Biaxial strain in the (0001) plane required for a given bulk modulus of MgGeN2 (R3m)

This entry determines the biaxial strain in the (0001) plane at which the bulk modulus of MgGeN2 (R3m) reaches 150 GPa, within 2 GPa, using PBEsol calculations in Quantum ESPRESSO 7.5. Calculations are available only at the following settings: -2.4, -1.2, 0, +1.2 and +2.4 %.

The search begins at +2.4 %, with a result of 117 GPa. Too low a value at the very first setting, which lies at one end of the range, leaves settings on one side only. Of these, 0 % is tried next and gives 138 GPa. A straight line through the last two runs reaches the target at about -1.4 %. The nearest available setting is -1.2 %, which gives 150 GPa. With that, the result lies within the tolerance, and the search stops after three runs.